Among 12 crystals of the Cu3Au type, a crystal with a bulk modulus of 48.12 GPa, within 8.00 GPa, is sought. Calculations with PBE in Quantum ESPRESSO are carried out for one candidate after another.

Values of the mean nearest-neighbour distance from earlier calculations are given below for all candidates.

| candidate | mean nearest-neighbour distance (Å) |
|---|---|
| NbRu3 | 2.75 |
| FePt3 | 2.77 |
| Li3Cd | 2.97 |
| Pt3Sn | 2.87 |
| Pd3Pt | 2.79 |
| ScSi3 | 2.80 |
| NbZn3 | 2.78 |
| CoAg3 | 2.86 |
| FeNi3 | 2.51 |
| La3Sn | 3.57 |
| VPd3 | 2.76 |
| FePd3 | 2.75 |

Among crystals of the Cu3Au type, a larger mean nearest-neighbour distance has mostly been found together with a lower bulk modulus in earlier results, and the selection was guided accordingly.

The calculation for the first candidate, FePt3, yields 231.49 GPa. The last value lies above the target. Moving to a larger mean nearest-neighbour distance, La3Sn (3.57 Å) is calculated, and 43.25 GPa is obtained. The target of 48.12 GPa is matched within the tolerance by this crystal, and the search was closed after two runs.